Question: at which biaxial strain in the (0001) plane does ZnGeN2 (R3m) reach a maximum zone-centre phonon frequency without LO shift of 764.3 cm⁻¹, to within 1.0 cm⁻¹? The answer comes from PET-OMAD-S calculations run in UPET. Keep in mind that results exist only at -1.6, -0.8, 0, +0.8 and +1.6 %.

At -0.8 %, the first result is 768.8 cm⁻¹. That is too high, and one run doesn't show which way to go, so a second run follows at -1.6 %. It gives 776.4 cm⁻¹.

A straight line through the last two runs reaches the target at about -0.33 %. The nearest available setting is 0 %, which gives 761.7 cm⁻¹. The results for -0.8 % and 0 % bracket the target of 764.3 cm⁻¹, and there is no setting between them. Neither is within the tolerance, so the search stops without a match. The nearest result is 761.7 cm⁻¹, from 0 %. Connecting the two results by a straight line, the target is met at about -0.29 %.

Here are all the runs described above, in the order they were made.

```
strain (%)  max. phonon at Γ, no LO shift (cm⁻¹)
-0.8                                       768.8
-1.6                                       776.4
0                                          761.7
```